## Finding the right biaxial strain in the (110) plane for the density of ZnCu2GeSe4 (I-42m)

The aim was a density of 5.227 g/cm³ for ZnCu2GeSe4 (I-42m), within 0.010 g/cm³, by adjusting the biaxial strain in the (110) plane. All runs were PET-OMat-S calculations in UPET 0.3.1. The calculations can only be run at 0, +0.75, +1.5 and +2.25 %.

At 0 %, the starting point, the result was 5.350 g/cm³.

So far the value had come out too high. As stretching a crystal usually lowers its density, the sensible next step was +1.5 %, and that run gave 5.248 g/cm³.

That was the right direction but not far enough. Continuing to +2.25 % gave 5.197 g/cm³.

None of the available settings gets within the tolerance. The target of 5.227 g/cm³ sits between the results for +1.5 % and +2.25 %, adjacent settings, and the better of them is +1.5 % with 5.248 g/cm³. A linear interpolation suggests the target would be reached at about +1.81 %.